This search asks at which strain along [110] under uniaxial stress the uniaxial stress of LaLuAl2O6 (I-42m) reaches 4.441 GPa, within 0.500 GPa. PBE calculations in the unnamed code answer it. For this question, the data set offers runs at -2, -1, +1 and +2 % and nowhere else.

The search begins at -2 %, which gives -5.059 GPa. So far the result is too low. Because more stretching needs more tensile stress, the next run uses -1 % and obtains -2.423 GPa. Drawing a straight line through the last two results, we expect the target at about +1.6 %. The run at +2 %, the nearest option, yields 4.251 GPa. The target, 4.441 GPa, is reached within the tolerance, and the search stops.

The table below lists every run described above, in the order we made them.

```json
[
  {"strain (%)": -2, "uniaxial stress (GPa)": -5.059},
  {"strain (%)": -1, "uniaxial stress (GPa)": -2.423},
  {"strain (%)": 2, "uniaxial stress (GPa)": 4.251}
]
```